### Finding the strain along [010] under uniaxial stress that gives TaAlO4 (C2/m) the wanted volume per atom

We want the strain along [010] under uniaxial stress that brings the volume per atom of TaAlO4 (C2/m) to 11.661 Å³, allowing 0.006 Å³ either way. Calculations with PET-MAD-S 1.6 in UPET settle this. The settings we can compute are limited to -2.25, -1.5, -0.75 and 0 %.

We start at 0 %, which gives 11.747 Å³.

With the value too high at this point, the physics helps: stretching a crystal usually gives it more volume. Following that, the next setting is -1.5 %, which gave 11.664 Å³.

This meets the target of 11.661 Å³ within the tolerance, so no further runs are needed.